# Biaxial strain in the (010) plane required for a target volume per atom in Co2NiPtSi4 (Pm)

To find at which biaxial strain in the (010) plane the volume per atom of Co2NiPtSi4 (Pm) comes to 12.51 Å³, within 0.01 Å³, we ran calculations with vdW-DF-C09 in SIESTA. The available settings are limited to -1, 0, +1 and +2 %, and no runs are possible between or beyond them.

A first run at 0 % gives 12.59 Å³. So far the result is too high. It is known that stretching a crystal usually gives it more volume, and this points to -1 % as the next setting. That run gives 12.51 Å³. That is within the accepted range of the target, so the search finishes here.